We want the share of Ti replaced by Ag at which the density of Ti (hcp) reaches 10.209 g/cm³, within 0.300 g/cm³, and we find it with r2SCAN calculations in the unnamed code. Here the calculations cover 0, 25, 62.5, 75 and 100 % and no other settings.

Running first at 75 %, we get 8.924 g/cm³. That is too low, and one run doesn't tell us which way to go, so we try 25 % next, which gives 6.126 g/cm³. We take a linear estimate through the last two runs: about 98 %. The nearest available setting, 100 %, gives 10.329 g/cm³. We are within the tolerance now, so we can stop. In total it takes three runs.